At what biaxial strain in the (100) plane does the band gap of NaHO (Cmcm) come to 3.45 eV, within 0.01 eV? This is settled by calculations with r2SCAN+D3(BJ) in VASP. Before these calculations, the structures were relaxed with PBE. Calculations are available only at -3.6, -2.4, -1.2 and 0 %.

The first run, at 0 %, gives 3.42 eV. The value from the first run, made at an extreme setting, lies below the target. With the search thus confined to one side, -2.4 % follows and gives 3.48 eV.

By a linear estimate from the last two runs, the target lies at about -1.2 %. The nearest setting, -1.2 %, yields 3.45 eV. The result meets the target of 3.45 eV within the tolerance, so the search stops here.